# Share of Pt replaced by Rh needed for a given shear modulus in Pt (fcc)

At what share of Pt replaced by Rh is the shear modulus of Pt (fcc) equal to 157.62 GPa, within 5.00 GPa? PBEsol calculations in Quantum ESPRESSO give the answer. Runs are possible only at the following settings: 0, 25, 50, 75 and 100 %.

The search starts at 25 %, with a result of 98.69 GPa. That is too low, and one run does not show which way to go. A second run at 0 % gives 66.79 GPa. The last two results, joined by a straight line, hit the target at about 71 %. A run at 75 %, the nearest setting, gives 155.68 GPa. Close enough to the target. Search finished after three runs.